# Matching a prescribed elastic constant C11 within a set of crystals that contain zirconium

Among 9 crystals that contain zirconium, the aim is to find one with an elastic constant C11 of 93.7 GPa, within 9.0 GPa, calculating one candidate at a time with SevenNet-0+D3(BJ) in SevenNet. Values of the volume per atom, known from earlier calculations, are collected below for all candidates.

```
candidate,structure,volume per atom (Å³)
ZrSe2,CdI2 type,24.2
Sc4ZrTi2O12,R-3,11.3
Zr2TiVS8,P-3m1,19.4
Ba3ZrSn2O9,P-3m1,14.7
ZrSi5N8,F-43m,9.3
SrZrI2O2,P4mm,22.6
Sc4Zr2TiO12,R-3,11.6
Zr3HfS8,I-42m,20.1
Zr2N2O,I4/mmm,18.0
```

The choice of the next candidate draws on earlier results for crystals that contain zirconium: there, a larger volume per atom mostly accompanies a lower elastic constant C11.

1. Starting with Ba3ZrSn2O9, the calculation gives 261.0 GPa.
2. The result is too high, so the next candidate should have a larger volume per atom: SrZrI2O2, at 22.6 Å³, which gives 121.8 GPa.
3. Linear estimation from the last two results gives a volume per atom of about 24.2 Å³. Of the remaining crystals, ZrSe2, at 24.2 Å³, lies nearest, and it yields 90.7 GPa.

Here the tolerance is met, and this crystal is the one that was looked for.